This search looks for the pressure that gives Si4Ge4SnC (R3m) a density of 4.418 g/cm³, within 0.020 g/cm³. Each run is a calculation with PET-OMat-S in UPET. Runs were possible at a fixed set of values, namely 0, 3, 6 and 9 GPa.

The search begins at 6 GPa, which gives 4.583 g/cm³. The result is too high. Basic physics says that pressure raises the density. This makes 0 GPa the sensible next setting. It returns 4.257 g/cm³. Following a straight line through the last two points leads to about 3.0 GPa. The nearest setting on offer is 3 GPa, and it yields 4.428 g/cm³. That counts as a match for 4.418 g/cm³. The search stops after three runs.